# WMoS4 (P-6m2): the biaxial strain in the (0001) plane required for a prescribed band gap

We sought the biaxial strain in the (0001) plane at which the band gap of WMoS4 (P-6m2) reaches 0.652 eV, within 0.010 eV, using LDA calculations in Elk 10.4.9. The crystal structures used in these calculations had previously been relaxed at the PBE+D3(BJ) level. Runs can be carried out only at 0, +0.75, +1.5 and +2.25 %, with no intermediate settings.

We began at 0 %, which yields 0.736 eV. With the first run placed at one end of the range of settings and its result too high, all remaining candidates lie on a single side. Among them, +1.5 % comes next, and it gives 0.653 eV. This agrees with the target of 0.652 eV within the tolerance, and the search therefore ends here.